**The biaxial strain in the (111) plane at which ZnO (rock salt) reaches a target minimum direct gap**

At which biaxial strain in the (111) plane does the minimum direct gap of ZnO (rock salt) come to 1.96 eV, within 0.01 eV? We determine this with PBE in VASP. Only the settings -2, -1, 0, +1 and +2 % are open to calculation.

Our first run uses +2 % and returns 1.55 eV. A first result below the target at the outermost setting leaves only one direction open. The search therefore turns to +1 % and finds 1.73 eV. Drawing a straight line through the last two results, we expect the target at about -0.3 %. The nearest setting, 0 %, yields 1.92 eV.

This moves toward the target without reaching it, so the next run lies further on, at -2 %. It gives 1.99 eV. A straight line through the two latest results crosses the target near -1.1 %. We therefore calculate at -1 %, the nearest setting, and get 1.96 eV. This is close enough to the target of 1.96 eV, which ends the search after five runs.